This search looks for the biaxial strain in the (010) plane at which the strain normal to the plane of Sr2ZrO4 (Pbam) comes to 1.171 %, within 0.100 %. Each run uses rigid-ion Morse in LAMMPS. Only the values -1, -0.5, +0.5 and +1 % can be sampled in the calculations.

The search begins at -0.5 %, which gives 0.577 %. The last value was too low. It is known that a crystal that is stretched in a plane usually gets thinner across it. This points to -1 % as the next setting. The run gave 1.174 %. This result lies close enough to the target of 1.171 %. The search stops after two runs. Between the runs, an interpolation puts the exact value of 1.171 % at about -0.997 %.